Which of 13 crystals that contain phosphorus has a bulk modulus of 268 GPa, within 9 GPa? Candidates are calculated one by one with AM05 in VASP. Below, the mean nearest-neighbour distance of each candidate, taken from earlier calculations.

| candidate | mean nearest-neighbour distance (Å) |
|---|---|
| In3Sb2P (Imm2) | 2.65 |
| Al2PN (P3m1) | 2.02 |
| B3PN2 (I-4m2) | 1.67 |
| In4Sb3P (P-43m) | 2.69 |
| TiP (rock salt) | 2.46 |
| GaP (rock salt) | 2.54 |
| B3PN2 (Imm2) | 1.64 |
| HfPN3 (Amm2) | 1.73 |
| TiPN3 (Amm2) | 1.70 |
| Ca3Ag3AsP2 (P-62m) | 2.74 |
| LaP (rock salt) | 2.99 |
| GaP (wurtzite) | 2.35 |
| La2Be3P4 (P-6m2) | 2.29 |

In earlier results on crystals that contain phosphorus, mean nearest-neighbour distances and bulk moduli mostly move in opposite directions: a larger mean nearest-neighbour distance, a lower bulk modulus. That guides the choice.

HfPN3 comes first, with a bulk modulus of 179 GPa.

To bring the value up, the next candidate has a smaller mean nearest-neighbour distance: B3PN2 (Imm2) (1.64 Å). It returns 272 GPa.

With this result, the crystal sought is identified.